**Adjustment of biaxial strain in the (11-20) plane to obtain a given band gap in Zn3CdSe2S2 (R3m)**

The search described here concerns the biaxial strain in the (11-20) plane at which the band gap of Zn3CdSe2S2 (R3m) attains 1.229 eV, allowing a deviation of 0.006 eV. It relies on calculations with PBEsol, run in the unnamed code. Calculations can be performed only at the following settings: -1.2, 0, +1.2 and +2.4 %.

An initial calculation at 0 % yields 1.212 eV. This value is too low, and a single run does not indicate in which direction to proceed. A second run is therefore made at +2.4 %, giving 0.927 eV. The previous step moved away from the target, so the search turns to −1.2 %, on the opposite side. This yields 1.228 eV. With this result the target of 1.229 eV is met within the tolerance, and the search is complete.